I want the biaxial strain in the (0001) plane that brings the volume per atom of Zn4CdS5 (R3m) to 20.482 Å³, within 0.050 Å³, and I find it through Stillinger-Weber calculations in LAMMPS. Runs are possible at -2.4, -1.2, 0, +1.2 and +2.4 %, and at no settings outside this list.

My first run is at 0 % and gives 20.727 Å³.

The value so far is too high. Since stretching a crystal usually gives it more volume, I moved to −1.2 %, which gave 20.457 Å³.

This result is close enough to the target of 20.482 Å³, and I end the search after two runs.

Exactly 20.482 Å³ would lie at about −1.09 %, interpolated between the runs.